# Pressure as a means to set the elastic constant C11 of ScS (rock salt)

PBEsol calculations with Quantum ESPRESSO locate the pressure giving ScS (rock salt) an elastic constant C11 of 355 GPa (tolerance 4 GPa). Calculations are available only at 0, 2.5, 5 and 7.5 GPa.

A first calculation at 0 GPa yields 274 GPa. An end setting was tried first, and its result fell below the target. Settings on one side are left, so 5 GPa is run next, yielding 327 GPa. The last two results, joined by a straight line, meet the target near 7.6 GPa. At 7.5 GPa, the closest available setting, the value is 353 GPa. With this result within tolerance, the search for 355 GPa ends.

The complete sequence of runs is given in the following table.

| pressure (GPa) | C11 (GPa) |
|---|---|
| 0 | 274 |
| 5 | 327 |
| 7.5 | 353 |